I look for the pressure that gives BeO (wurtzite) a band gap of 8.88 eV, within 0.03 eV. Method: r2SCAN, run in the unnamed plane-wave code. I can only run the calculation at -2, -1, 0, 0.3, 0.7, 1.5, 3, 5, 7.5 and 10 GPa.

The first run, at 0 GPa, gives 8.55 eV.

Below the target. To find the direction, I add a run at 5 GPa. It gives 8.79 eV.

The last two points, joined by a straight line, put the target near 6.88 GPa. Closest available: 7.5 GPa. It gives 8.90 eV.

This is close enough to 8.88 eV. The search ends after three runs.